### Finding the pressure at which TiRu (CsCl type) reaches a target Grüneisen parameter

The question here is at which pressure the Grüneisen parameter of TiRu (CsCl type) reaches 1.639, within 0.008. Calculations with PBEsol in Quantum ESPRESSO are used to answer it. Only the settings 0, 3, 6 and 9 GPa were available for the runs.

With 0 GPa as the first setting, the result is 1.663. A value that is too high at an end of the range leaves just one direction to go. So the search moves to 6 GPa. This run gives 1.589. A straight line through the last two runs reaches the target at about 1.9 GPa. The nearest available setting is 3 GPa, and it gives 1.622. No setting reaches the target. The neighbouring settings 0 GPa and 3 GPa give results on either side of 1.639, but neither lies within the tolerance. The closer of the two is 3 GPa, with 1.622. A straight line between the two results reaches the target at about 1.8 GPa.

In the table below, the runs described above appear in the order in which they were carried out.

\begin{tabular}{lr}
\hline
pressure (GPa) & Grüneisen parameter at 300 K \\
\hline
0 & 1.663 \\
6 & 1.589 \\
3 & 1.622 \\
\hline
\end{tabular}